The in-plane stress of Y2ZnRh (P4/mmm) was to be brought to 2.1 GPa, within 0.4 GPa, by choice of the biaxial strain in the (001) plane. The runs used MACE-MPA-0 in MACE 0.3.16. The set of settings was fixed in advance at -3, -1.5, +1.5 and +3 %, so runs could be made at these values only.

A first run at +3 % gave 4.0 GPa.

So far the value had been too high. It is known that more stretching needs more tensile stress. On that basis +1.5 % was chosen next, and it gave 2.0 GPa. This was within the tolerance, and the search ended after two runs.